# Searching crystals of space group P-62m for a target density

Which of these 12 crystals of space group P-62m has a density of 6.47 g/cm³, within 0.30 g/cm³? I calculated the density with PBEsol in SIESTA 5.4.2, one candidate at a time.

I had the mean atomic mass for every candidate beforehand. Here it is:

| candidate | mean atomic mass (u) |
|---|---|
| CoAs6Te2 | 84.9 |
| In3CuTe2S3 | 84.4 |
| HfGaNi | 102.3 |
| Ta2WN3 | 98.0 |
| ZrRuAs | 89.1 |
| Zr6Ga2Ag | 88.3 |
| Rb3Ta3B2O12 | 50.6 |
| Ta2NbC3 | 81.8 |
| MnRuAs | 77.0 |
| TaN | 97.5 |
| Ni6Si2C | 46.7 |
| MnNiP | 48.2 |

For crystals of space group P-62m, earlier results point to a pattern: a higher mean atomic mass usually comes with a higher density. That is what I went by here.

The search starts at HfGaNi, whose density is 11.33 g/cm³. To bring the value down I chose MnRuAs, with a lower mean atomic mass (77.0 u). It gives 8.82 g/cm³. By a straight line through the two latest results, the target lies near a mean atomic mass of 53.3 u. So next is Rb3Ta3B2O12, at 50.6 u: 6.30 g/cm³. This is the crystal I was looking for, so the search ends here.